A screen of crystals of four elements for a chosen band gap

The task: find, among 14 crystals of four elements, one with a band gap of 1.76 eV, to within 0.07 eV. Each candidate is calculated separately with PBE+D3(BJ) in GPAW 26.7.0. The structures used here come from an earlier relaxation with PBEsol.

For every candidate, we already know the mean atomic mass:

| candidate | structure | mean atomic mass (u) |
|---|---|---|
| InBSbP | Pmm2 | 70 |
| AlGaSbN | Pmm2 | 58 |
| ZnHg2PbTe4 | P1 | 148 |
| Al2Ag2SeS3 | C2 | 56 |
| Al4SbAs2P | Pmm2 | 51 |
| CaZn2BiSb | Pmmm | 100 |
| ZnCdTeSe | P3m1 | 96 |
| In4B4Bi5As3 | Pmm2 | 111 |
| Ag6AsPS8 | Pm | 63 |
| KTl2AsO4 | I-42m | 73 |
| Li2Zn2AsP | P-4m2 | 42 |
| Zn2InAgTe4 | I-42m | 108 |
| Zn6CdHgS8 | P3m1 | 60 |
| SiGe2SnO8 | Immm | 35 |

In crystals of four elements, mean atomic mass and band gap mostly move in opposite directions: a higher mean atomic mass goes with a smaller band gap. Earlier results show this, and we use it here.

1. For Li2Zn2AsP, the first candidate, the band gap is 1.01 eV.
2. The result is below the target. Next: a crystal with a lower mean atomic mass, namely SiGe2SnO8 (35 u). Result: 1.78 eV.

The result is within the tolerance of the target. We have found the crystal.